### Adjustment of the minimum direct gap of Al2GaInN4 (P-6m2) through the pressure

The question addressed here is which pressure yields a minimum direct gap of 2.976 eV for Al2GaInN4 (P-6m2), within 0.020 eV. It is answered by HSE06@PBE calculations in GPAW 26.7.0. The structures used here were obtained from a previous relaxation with r2SCAN. The set of settings for which runs are possible is limited to 0, 2, 4, 6 and 8 GPa.

The search is started at 0 GPa, which yields 2.889 eV. With the first run placed at the extreme setting and its value too low, all remaining candidates lay on one side. Of these, 4 GPa was calculated next and yielded 3.066 eV. Assuming a linear dependence between the last two points, the target would be reached at about 2.0 GPa. At 2 GPa, the nearest setting available, 2.986 eV is obtained. The result therefore agrees with the target of 2.976 eV within the tolerance, so no further runs were made. In total, three runs were required.

For reference, the full sequence of runs is provided in the table that follows.

```
pressure (GPa),minimum direct gap (eV)
0,2.889
4,3.066
2,2.986
```